I ran PBEsol in Quantum ESPRESSO to find the biaxial strain in the (111) plane at which LiH (rock salt) reaches a volume per atom of 7.342 Å³. The tolerance was 0.030 Å³. Any run would have to use one of -3.6, -2.4, -1.2 and 0 %.

At 0 %, the first result is 7.885 Å³. Right now the value is too high. Since stretching a crystal usually gives it more volume, I moved to -2.4 %. The value there is 7.527 Å³. A linear estimate through the last two runs points to about -3.6 %. -3.6 % is the nearest setting available, and it gives 7.351 Å³. That is within the tolerance, so the search stops here.